# Tuning the density of states near the Fermi level of TiCu (WC type) through the biaxial strain in the (0001) plane

The task is to find the biaxial strain in the (0001) plane at which TiCu (WC type) has a density of states near the Fermi level of 0.86 states/eV per atom, within 0.01 states/eV per atom. Calculations with LDA, run in CP2K, provide the answer. The available runs cover -2.4, -1.6, -0.8 and 0 % and nothing in between.

The first run, at 0 %, gives 1.01 states/eV per atom. An extreme setting was tried first, and the result was too high. The settings on the far side of it do not exist, so the search turns to -0.8 %. This run gives 0.96 states/eV per atom. A linear estimate based on the last two runs lands at about -2.40 %, so the next run uses -2.4 %, the nearest available setting. It gives 0.87 states/eV per atom. That meets the target: at -2.4 %, the value is 0.87 states/eV per atom, after three runs in all.